This study seeks the share of Nb replaced by Ta that brings the lattice parameter a of Nb (bcc) to 3.2727 Å, within 0.0005 Å, by means of PBEsol calculations with the unnamed plane-wave code. In the present work, only the settings 0, 25, 50, 75 and 100 % were accessible to calculation.

We begin at 0 %, which gives 3.2718 Å. A result that is too low at the outermost setting leaves only one direction open. The subsequent run therefore used 25 %, for which the value was 3.2743 Å. The search concludes without a suitable setting. Between the neighbouring settings 0 % and 25 % the result passes through the target of 3.2727 Å, yet neither value is within the tolerance. Of the two, 0 % comes closest, with 3.2718 Å, and a linear estimate places the target at roughly 9 %.